One at a time, 12 films that contain molybdenum are calculated with PET-MAD-S 1.6 in UPET until one shows a surface energy of 1.828 J/m², within 0.050 J/m². Earlier calculations provide the mean nearest-neighbour distance for every candidate, as collected in the following table.

| candidate | crystal structure | film | mean nearest-neighbour distance (Å) |
|---|---|---|---|
| VWMoSi6(100) | Fmm2 | 4.5 Å | 2.4902 |
| Ta2WMo3(010) | Amm2 | 6.9 Å | 2.7047 |
| TaMoC2(11-20) | P-6m2 | 4.4 Å | 2.0689 |
| Nb2WMo2(110) | C2/m | 8.5 Å | 2.6214 |
| WMoSi4(100) | C2/m | 11.7 Å | 2.5469 |
| ZrMoN2(11-20) | P-6m2 | 4.5 Å | 2.0308 |
| MoGe2(010) | Pnma | 6.9 Å | 2.5433 |
| Mo2P2O(0001) | R-3m | 6.2 Å | 2.0612 |
| MoSiGe(100) | I4mm | 9.8 Å | 2.5850 |
| Nb2MoN3(100) | Cmcm | 4.4 Å | 2.0530 |
| W3MoSi8(010) | Immm | 7.9 Å | 2.5372 |
| MoC(110) | zinc blende | 4.9 Å | 1.9715 |

Since earlier results for films that contain molybdenum show a larger mean nearest-neighbour distance mostly going with a higher surface energy, the candidates are chosen accordingly. First comes W3MoSi8(010), with a surface energy of 2.140 J/m². Since the result is too high, the next candidate has a smaller mean nearest-neighbour distance. This is TaMoC2(11-20), at 2.0689 Å, and it gives 3.276 J/m². Here the rule of thumb fails: TaMoC2(11-20) moved the result away from the target, and the mean nearest-neighbour distance is clearly not all that counts. The search proceeds. With the result above the target, MoC(110) is chosen for its smaller mean nearest-neighbour distance of 1.9715 Å. It gives 1.629 J/m². By a linear estimate from the last two results, the target corresponds to a mean nearest-neighbour distance of about 1.9833 Å. The closest remaining candidate, ZrMoN2(11-20) at 2.0308 Å, gives 1.849 J/m². The crystal thus meets the target within the tolerance, and the search ended.